This search looks for the biaxial strain in its plane at which the density of states near the Fermi level of FeI2 (single layer) equals 1.056 states/eV per atom, to within 0.010 states/eV per atom. All runs are done with PBE in GPAW. Runs can only be done at -2.4, -1.2, 0, +1.2 and +2.4 %.

The first setting is 0 %, and it gives 1.074 states/eV per atom. Too high so far. To learn the direction, a second run is made at −2.4 %, giving 0.980 states/eV per atom. The target lies between the results at −2.4 % and 0 %, so the next run is at −1.2 %, between them. It gives 1.025 states/eV per atom. The target of 1.056 states/eV per atom falls between two neighbouring settings, −1.2 % and 0 %. Neither result is close enough. The closer of the two is 0 %, which gives 1.074 states/eV per atom. Drawing a straight line between the results, the target corresponds to about −0.4 %.

The table below lists every run described above, in the order in which it was made.

| strain (%) | DOS within 0.2 eV of the Fermi level (states/eV per atom) |
|---|---|
| 0 | 1.074 |
| −2.4 | 0.980 |
| −1.2 | 1.025 |